The goal is a density of 9.84 g/cm³, within 0.30 g/cm³. The candidates are 11 crystals that contain hydrogen. We calculate them one after the other with PBEsol, using SIESTA. Each candidate has a known mean atomic mass. You find it in the following table.

| candidate | structure | mean atomic mass (u) |
|---|---|---|
| MgMoH2O5 | P-1 | 22.47 |
| MgWH2O5 | P-1 | 32.24 |
| MgH2 | rutile | 8.77 |
| HfH2 | I4/mmm | 60.17 |
| CdPbH4 | P4/mmm | 53.94 |
| ScH2F | P4/mmm | 16.49 |
| BaNaPdH3 | P6_3/mmc | 44.96 |
| HfTiH4 | P4/mmm | 38.40 |
| AlH2F | P4/mmm | 12.00 |
| LiSrH3 | cubic perovskite | 19.52 |
| KSrH3 | cubic perovskite | 25.95 |

We use a trend from earlier results. In crystals that contain hydrogen, a higher mean atomic mass usually comes with a higher density.

1. The first candidate is MgMoH2O5. The calculation gives 3.18 g/cm³.
2. The result is too low, so we go to a higher mean atomic mass. The next candidate is CdPbH4 (mean atomic mass 53.94 u). We get 7.30 g/cm³.
3. The value is below the target. So the next crystal should have a higher mean atomic mass. HfH2 has 60.17 u, and it gives 11.75 g/cm³.

After three runs, no crystal was found. The results point to a mean atomic mass from 53.94 u to 60.17 u. None of the remaining candidates falls in this window. HfH2 came closest, at 11.75 g/cm³.